Target volume per atom of SbO2 (C2/c) by varying the strain along [001] under uniaxial stress

Question: which strain along [001] under uniaxial stress gives SbO2 (C2/c) a volume per atom of 13.36 Å³, to within 0.01 Å³? Runs with UPET at the PET-OMat-S level settle it. No setting other than -0.8, 0, +0.8 and +1.6 % can be run.

The first run, at 0 %, gives 13.45 Å³. With the value too high and given that stretching a crystal usually gives it more volume, the search continues at -0.8 %: 13.36 Å³. The result is within tolerance, which ends the search after two runs.